## Screening crystals that contain titanium for a wanted mean nearest-neighbour distance

Question: which of 9 crystals that contain titanium has a mean nearest-neighbour distance of 2.02 Å, within 0.02 Å? The mean nearest-neighbour distance is calculated for one candidate at a time, with SevenNet-l3i5 in SevenNet 0.13.0.

For each candidate the table gives the mean atomic mass, which is known beforehand.

| candidate | structure | mean atomic mass (u) |
|---|---|---|
| La3TiO6 | P-62m | 56.1 |
| TiSnO2 | P-6 | 49.6 |
| Ti3NbCo8 | R3m | 59.0 |
| BaTiAl2O6 | R32 | 33.5 |
| TiNbAl4 | Amm2 | 41.5 |
| TiAlCo8Mo2 | P3m1 | 61.5 |
| La4Ti3O12 | R-3 | 46.9 |
| TiVO4 | Pc | 27.1 |
| TiAl2PbO6 | P-3m1 | 40.5 |

Guide for the choice: in earlier results for crystals that contain titanium, mean atomic mass and mean nearest-neighbour distance mostly rise together.

For TiAl2PbO6, taken first, the mean nearest-neighbour distance is 1.92 Å. The result is below target. Next comes La4Ti3O12, whose mean atomic mass is higher at 46.9 u, and it gives 2.03 Å. La4Ti3O12 meets the target with 2.03 Å, after two runs.